**Selecting one of the crystals of space group P6_3/m by its band gap**

Which of 8 crystals of space group P6_3/m has a band gap of 5.627 eV, within 0.200 eV? We calculate the band gap with HSE06 in VASP, one candidate at a time. These calculations start from structures relaxed with r2SCAN. We already have the mean atomic mass for all candidates. They are listed here.

| candidate | mean atomic mass (u) |
|---|---|
| CaMg2S3O12 | 20.94 |
| Ba4Ta2O9 | 70.35 |
| Si3N4 | 20.04 |
| Ge3Bi2O9 | 55.70 |
| Sn3Sb4 | 120.45 |
| Ge3N4 | 39.13 |
| Sn3As4 | 93.69 |
| Ge3As4 | 73.94 |

Earlier results for crystals of space group P6_3/m show that a higher mean atomic mass mostly goes with a smaller band gap. This guides the choice.

1. For Sn3Sb4, the first candidate, the band gap is 0.000 eV.
2. This is too low. So the next crystal should have a lower mean atomic mass. We take Ge3Bi2O9, with mean atomic mass 55.70 u. It gives 4.486 eV.
3. A straight line through the last two results puts the target at a mean atomic mass of about 39.23 u. Of the remaining candidates, Ge3N4 comes nearest (39.13 u). It gives 3.724 eV.
4. The result for Ge3N4 moved away from the target. This goes against the rule of thumb. So mean atomic mass is not all that counts. The search goes on. Since the result is too low, we choose a crystal with a lower mean atomic mass. This is Si3N4, at 20.04 u. Its result is 5.790 eV.

So this is the crystal we were looking for.